Searching crystals of two elements for a chosen volume per atom

We have 12 crystals of two elements and want one whose volume per atom is 7.3 Å³, give or take 1.0 Å³. The volume per atom is calculated with VASP 6.6.1 at the PBE level, one crystal at a time. The following table gives the mean atomic mass of each candidate. These values are already known.

```
candidate,structure,mean atomic mass (u)
MoH6,Pm-3m,14.6
NbBr3,P4/mmm,83.2
BiTe,P4mm,168.3
CuW2,Imma,143.7
CoSn,WC type,88.8
HfPt,CsCl type,186.8
GaP,I4mm,50.3
Zr2S,Immm,71.5
Be4Se3,Cm,39.0
ZnS,R-3m,48.7
NbP,Imm2,61.9
MoH3,P-3m1,24.7
```

For crystals of two elements, earlier results suggest that the volume per atom is mostly larger where the mean atomic mass is higher. This is our guide in choosing the next candidate.

The search starts with Zr2S, for which we obtain 19.9 Å³.

We are above the target, so we go to MoH6, whose mean atomic mass is lower at 14.6 u. This gives 4.9 Å³.

A linear estimate from the last two results suggests a mean atomic mass of about 23.7 u. Among those left, MoH3 is nearest at 24.7 u. Its result is 7.1 Å³.

This is close enough, so this crystal is our answer after three runs.